Target: a band gap of 0.656 eV ± 0.100 eV. Candidates: 10 films that contain magnesium. Method: PBE, Quantum ESPRESSO 7.5, one candidate per run. The candidates and their mean nearest-neighbour distance, as obtained in earlier calculations, are set out below.

```
candidate,crystal structure,film,mean nearest-neighbour distance (Å)
MgSiO3(001),C2/m,11.1 Å,1.7032
MgTi2O5(001),Cmcm,5.1 Å,1.8232
MgSnO3(0001),R-3,14.3 Å,2.0290
CaMg2BiAs(11-20),–,"10 Å, As at the surface",2.7834
MgPb3(11-20),P-6m2,7.0 Å,3.1646
MgZn4Se4S(11-20),R3m,6.1 Å,2.4052
MgTe(10-10),wurtzite,16.0 Å,2.7757
MgTiCu2(110),P4/mmm,8.8 Å,2.5713
CaMg2Bi2(11-20),–,"10 Å, Bi at the surface",2.9819
MgZnSeS(11-20),P3m1,6.1 Å,2.3671
```

Among films that contain magnesium, earlier calculations indicate that a larger mean nearest-neighbour distance usually goes with a smaller band gap, and the search is guided accordingly. The first candidate is MgPb3(11-20), and its band gap comes out at 0.000 eV. Since the value lies below the target, CaMg2BiAs(11-20) is chosen for its smaller mean nearest-neighbour distance of 2.7834 Å. Its result is 0.646 eV. This crystal is therefore the one sought, and no further candidates are examined.